# Finding the biaxial strain in the (010) plane that gives Ge2Sb2Te4Se (Cm) the wanted density

We want the biaxial strain in the (010) plane at which Ge2Sb2Te4Se (Cm) has a density of 6.549 g/cm³, within 0.030 g/cm³. The calculations for this are done with PBEsol in VASP 6.6.1. Only the settings -4.5, -3, -1.5 and 0 % can be used for the runs, so we have to pick from this list.

Our first run is at 0 %. It gives 6.187 g/cm³.

Our result is too low, so we need to move the setting. We know that stretching a crystal usually lowers its density. That points us to −1.5 %, which gives 6.375 g/cm³.

A linear estimate based on the last two runs points to about −2.9 %. At −3 %, the nearest available setting, the result is 6.561 g/cm³.

This result is within the tolerance, and we are done after three runs.

For an overview, the following table collects all the runs in the order they were carried out.

```
strain (%),density (g/cm³)
0,6.187
-1.5,6.375
-3,6.561
```